The target is a lattice parameter a of 7.42 Å ± 0.01 Å for GaInSbAs (Pm). The required share of As replaced by P is found from PBEsol runs in VASP 6.6.1. Calculations are available only at 0, 33.3, 66.7 and 100 %.

A first calculation at 66.7 % yields 7.39 Å. The result lies below the target. To find the direction, we calculate at 100 % and obtain 7.34 Å.

A linear estimate from the last two runs points to about 47 %. We run the nearest setting, 33.3 %, and obtain 7.43 Å. With this result within tolerance, the search for 7.42 Å ends.